Screening crystals that contain chromium for a prescribed volume per atom

Among 11 crystals that contain chromium, we look for one with a volume per atom of 27.70 Å³ within 0.40 Å³. The volume per atom is calculated for one candidate at a time with PBE in VASP. The table gives the known mean atomic mass for every candidate.

```
candidate           mean atomic mass (u)
SmDyCrSi2 (C2/m)                      84
Cr3Ge (Pm-3n)                         57
Zr3HfCr2N6 (P-3m1)                    53
La2CrAlO6 (R-3)                       45
Nb2CrSi6 (C222)                       45
NbCrP (Pnma)                          59
HfCr6Ge6 (P6/mmm)                     71
Ta3Cr3W2N4 (P4mm)                     94
Pr11Cr4In9 (Cmmm)                    116
TiCrSe2 (P-3m1)                       64
CrAl4B10 (P6/mmm)                     18
```

The choice of candidates is guided by earlier results for crystals that contain chromium. In these, the volume per atom is mostly larger when the mean atomic mass is higher.

The search starts with Zr3HfCr2N6, which gives 11.39 Å³. Too low a result calls for a higher mean atomic mass. The candidate Pr11Cr4In9, at 116 u, gives 27.72 Å³. This value is within the tolerance. The search ends with this crystal, after two runs.